### Using share of As replaced by Sb to adjust the bulk modulus of In2AsP (P3m1)

For In2AsP (P3m1), the bulk modulus depends on the share of As replaced by Sb. We look for the setting that gives 54.39 GPa, within 0.40 GPa, using PBEsol in the unnamed code. Not every setting can be computed. The runs are limited to 0, 33.3, 66.7 and 100 %.

The search begins at 0 %, and this run gives 59.67 GPa. The first setting tried was the outermost one available. The value it produced was too high. Only one direction is left open. The next run uses 66.7 % and returns 54.30 GPa. That is close enough to 54.39 GPa, and we can stop here.